The task is to find the share of Cu replaced by Ag at which CdCu2SnSe4 (I-42m) has a lattice parameter c of 11.4147 Å. A deviation of 0.0400 Å is allowed. Each run uses PBEsol in VASP. The calculations can be done only at 0, 25, 50, 75 and 100 %.

At 100 %, the first run gives 12.1589 Å. The first run sits at one end of the available settings. Its value is too high. Settings on one side remain to be tried. Next comes 75 %, with a result of 11.8714 Å. Draw a straight line through the last two results. It meets the target near 35 %. The closest setting we can use is 25 %, which gives 11.5081 Å. The direction was right, but the step was too small. The next run is at 0 %. The result is 11.3938 Å. The result agrees with 11.4147 Å within the tolerance. The search ends after four runs. To hit exactly 11.4147 Å, the setting would be about 4.6 %. This follows from interpolation between the runs.

Here are all of these runs in one table. The first row is the earliest run.

| share replaced (%) | c (Å) |
|---|---|
| 100 | 12.1589 |
| 75 | 11.8714 |
| 25 | 11.5081 |
| 0 | 11.3938 |